**Matching a target density within crystals that contain niobium**

The task is to find, among 16 crystals that contain niobium, one with a density of 9.1 g/cm³ to within 0.2 g/cm³. I run MACE-MPA-0 in MACE 0.3.16 for one candidate after another. Below, each candidate is listed with its mean atomic mass, which I already have.

```
candidate,structure,mean atomic mass (u)
NbSi2,P6_222,49.69
Sr4HfTiNb2O12,I4/mmm,47.73
Zr3NbW2N6,Cm,68.19
Ti4TaNbAl9Mo,Pmmm,50.26
TaNbO5,Cmcm,50.55
LiNbO2,P6_3/mmc,32.96
Ti2TaNbCu2Ru2,Pmm2,87.35
Ti2Nb2C3N,I4/mmm,41.45
TaNb4VN6,P-6,57.30
Ti2Nb,Cmcm,62.88
Nb2As3P,C2/m,73.59
MgNb2S4,Pnnm,48.34
ZrTi2NbSi8,Amm2,42.05
BaZrNbPbO6,P4/nmm,62.47
Nb4CN3,Cmm2,53.21
NbW4Si9Ge,I4mm,76.91
```

I choose the next candidate using a trend seen earlier for crystals that contain niobium: where the mean atomic mass is higher, the density is mostly higher as well.

First I calculate LiNbO2 and get 5.4 g/cm³.

That is too low, so I take a crystal with a higher mean atomic mass next: BaZrNbPbO6, whose mean atomic mass is 62.47 u. It gives 7.1 g/cm³.

Below the target. A crystal with a higher mean atomic mass comes next, NbW4Si9Ge with 76.91 u, giving 9.2 g/cm³.

This crystal meets the target, and I end the search.